Our aim is a volume per atom of 29.888 Å³ for AlIn3Sb2P2 (R3m), within 0.010 Å³, by choosing the strain along [11-20] under uniaxial stress. We find the right setting through PBE calculations done with CP2K. The settings open to us are limited to -1, -0.5, 0, +0.5 and +1 %, so only these can be considered.

At 0 %, the first calculation yields 29.938 Å³. The result is too high. Physics helps with the next choice here: stretching a crystal usually gives it more volume. Following this, we move to -0.5 %, which gives 29.887 Å³. That lies close enough to the target of 29.888 Å³, and the search is complete after two runs. Between the runs, a value of exactly 29.888 Å³ would be expected at roughly -0.490 %.